We look for a crystal with a maximum atomic spin moment of 2.848 μB, give or take 0.060 μB, among 11 crystals that contain palladium. Each candidate is calculated in turn with PBEsol in VASP 6.6.1. We start from results that are already available. Earlier calculations give the following values of mean nearest-neighbour distance for the candidates.

```json
[
  {"candidate": "FeCoPd4 (Cm)", "mean nearest-neighbour distance (Å)": 2.59},
  {"candidate": "MnFeCo3Pd3 (R-3m)", "mean nearest-neighbour distance (Å)": 2.61},
  {"candidate": "Fe2Co3Pd3 (P4mm)", "mean nearest-neighbour distance (Å)": 2.51},
  {"candidate": "MnCo2Pd5 (Cmmm)", "mean nearest-neighbour distance (Å)": 2.66},
  {"candidate": "Mn2Ni3Pd2Pt (Pmm2)", "mean nearest-neighbour distance (Å)": 2.56},
  {"candidate": "Fe4Ni2PdPt (Pmm2)", "mean nearest-neighbour distance (Å)": 2.55},
  {"candidate": "Fe2CoPd (Pmma)", "mean nearest-neighbour distance (Å)": 2.43},
  {"candidate": "FePd2Pt (F-43m)", "mean nearest-neighbour distance (Å)": 2.65},
  {"candidate": "CoNi3Pd4 (R-3m)", "mean nearest-neighbour distance (Å)": 2.59},
  {"candidate": "Co2Pd (Immm)", "mean nearest-neighbour distance (Å)": 2.49},
  {"candidate": "FeCo2Pd3 (Pmm2)", "mean nearest-neighbour distance (Å)": 2.54}
]
```

Earlier results suggest a useful rule for crystals that contain palladium: those with a larger mean nearest-neighbour distance mostly have a larger maximum atomic spin moment. The search followed this rule. The search begins with MnFeCo3Pd3. Its maximum atomic spin moment is 3.305 μB. Too high, so we move to a smaller mean nearest-neighbour distance. The candidate Fe4Ni2PdPt has 2.55 Å and gives 2.819 μB. This is within the tolerance of the target value, so this crystal is the one we wanted and no further candidates need to be checked.